## Adjustment of strain along [110] under uniaxial stress to obtain a prescribed volume per atom for Ba2ZrTiO6 (P4/mmm)

This section describes a search for the strain along [110] under uniaxial stress that brings the volume per atom of Ba2ZrTiO6 (P4/mmm) to 14.366 Å³, with a tolerance of 0.020 Å³. All runs use PBE in VASP. Runs are possible at the following settings only: -2, -1, 0, +1 and +2 %.

At -1 %, a value of 14.128 Å³ is obtained in the first run. The value obtained so far is too low. Since stretching a crystal usually gives it more volume, the next run is made with +1 %, which gives 14.278 Å³. A linear estimate places the target at about +2.2 %. Since +2 % is the nearest setting available, the next run is made there, with a result of 14.357 Å³. The target is thereby met within the tolerance, so no further runs are made.

The runs described in this section are collected below in the sequence in which they were made.

```json
[
  {"strain (%)": -1, "volume per atom (Å³)": 14.128},
  {"strain (%)": 1, "volume per atom (Å³)": 14.278},
  {"strain (%)": 2, "volume per atom (Å³)": 14.357}
]
```